Which of the 13 crystals of space group Pmn2_1 has a density of states near the Fermi level of 0.66 states/eV per atom? A result within 0.03 states/eV per atom is accepted, and the density of states near the Fermi level is obtained for each candidate separately from LDA (VWN) calculations in FLEUR. The geometries were taken from an earlier relaxation carried out with PBEsol.

For all candidates, the mean atomic mass is known in advance. The values are as follows.

```
candidate  mean atomic mass (u)
NiPdGe2                      78
HfNiSi2                      73
VFeAs2                       64
CoSbS                        71
PtIrSi2                     111
NiPtSi2                      77
ScTaAl2                      70
CoPdGe2                      78
PdPtGe2                     112
TiPtSi2                      75
WMoC                         97
PtIrSiGe                    122
Mn2GeB                       48
```

Earlier results for crystals of space group Pmn2_1 show a tendency for a higher mean atomic mass to go with a lower density of states near the Fermi level, and this tendency guides the search.

A first calculation is made for HfNiSi2, giving 0.30 states/eV per atom.

A value below the target calls for a crystal with a lower mean atomic mass. The choice falls on Mn2GeB (48 u), which yields 0.82 states/eV per atom.

Drawing a straight line through the two most recent results places the target near a mean atomic mass of 56 u. The candidate closest to this is VFeAs2 (64 u), which yields 0.97 states/eV per atom.

The rule of thumb is not followed by VFeAs2, whose result lies further from the target. Factors other than the mean atomic mass must therefore play a part, and the search is continued. As the result is too high, CoSbS is taken next, its mean atomic mass of 71 u being higher. The calculation gives 0.19 states/eV per atom.

From a linear estimate based on the last two results, the target should be met at a mean atomic mass near 67 u. The closest candidate left is ScTaAl2, with 70 u, for which 0.65 states/eV per atom is obtained.

This crystal meets the target within the tolerance, and no further candidates are examined after five runs.